The task is to find the pressure at which MgZnSeS (P3m1) has an isotopically pure lattice thermal conductivity at 300 K of 9.7 W/(m K), within 0.2 W/(m K). The calculations are carried out with PBEsol in VASP 6.6.1. The runs are restricted to 0, 1.5, 3 and 6 GPa, and no other settings can be used.

Starting at 0 GPa, we obtain 11.3 W/(m K). At the extreme setting the value is too high. With no setting further out to try, the search has to continue on the opposite side, and 3 GPa is the next candidate. Its result is 9.7 W/(m K). The target of 9.7 W/(m K) is met within the tolerance, and the search ends here.